Searching crystals of space group Pm for a given longitudinal speed of sound

We want to find, among 14 crystals of space group Pm, one with a longitudinal speed of sound of 4.90 km/s (within 0.20 km/s). Each candidate is calculated in turn using MACE-MPA-0 in MACE.

The mean atomic mass is already known for every candidate, as listed below.

| candidate | mean atomic mass (u) |
|---|---|
| CdGeH2O4 | 31.4 |
| Hf2TaNiSi4 | 88.6 |
| MgZn2CuO4 | 35.3 |
| Nb3Ir4WSi4 | 112.0 |
| In4As3P | 89.4 |
| Fe2CoNiB4 | 34.1 |
| Ti2V2CN | 37.3 |
| CoNi5PdIrSi8 | 54.7 |
| Cd3Ni2Pt2Sn3 | 120.1 |
| ZnCd2HgS4 | 77.4 |
| CoNi3Si3Ge | 49.0 |
| Ga6SbAs2P3 | 65.2 |
| MgCdHg2Te3S | 119.1 |
| TiSi2SnO8 | 29.2 |

Earlier results for crystals of space group Pm suggest that a higher mean atomic mass usually goes with a lower longitudinal speed of sound, and we use that to guide the choice.

The first candidate, CoNi3Si3Ge, gives 6.26 km/s. That is too high, so the next candidate should have a higher mean atomic mass: ZnCd2HgS4, with 77.4 u. It gives 3.78 km/s. A linear estimate based on the last two results points to a mean atomic mass of around 64.6 u. I took Ga6SbAs2P3, whose mean atomic mass of 65.2 u is closest, and got 4.97 km/s. With this result the crystal counts as a match for 4.90 km/s, and no further candidates need to be checked.